Selection from crystals that contain hafnium on the basis of formation energy

Among 11 crystals that contain hafnium, the one with a formation energy of −1.4775 eV/atom, within 0.0600 eV/atom, was sought. The formation energy was calculated for one candidate at a time at the PBE level with Quantum ESPRESSO 7.5. Values of the mean nearest-neighbour distance are available from earlier calculations for all candidates and are collected in the following table.

| candidate | structure | mean nearest-neighbour distance (Å) |
|---|---|---|
| Zr6Hf2C3N5 | C2 | 2.29 |
| Hf2TiPb3O9 | P4/mmm | 2.18 |
| ZrHfIn3Au3 | Fmm2 | 3.02 |
| Hf3TiSe8 | P-4m2 | 2.65 |
| HfTi5CN5 | Cm | 2.11 |
| HfIrMo2O8 | C2/m | 2.01 |
| Hf2Ag2O5 | P4/mmm | 2.18 |
| BaHfGeCl | R3m | 2.88 |
| Hf2Ta3C5 | I4/mmm | 2.24 |
| HfTiTa2O8 | Cmm2 | 2.02 |
| Zr2Hf3N5 | Immm | 2.27 |

Earlier results for crystals that contain hafnium show that those with a larger mean nearest-neighbour distance mostly have a higher formation energy. This trend was used to guide the choice of candidates.

1. Initially, Hf2Ag2O5 was calculated, and its formation energy was found to be −2.0964 eV/atom.
2. The value being below the target, the next candidate was Zr6Hf2C3N5, which has a larger mean nearest-neighbour distance (2.29 Å). It gave −1.5049 eV/atom.

With this value, the crystal sought was found, and no further candidates were examined.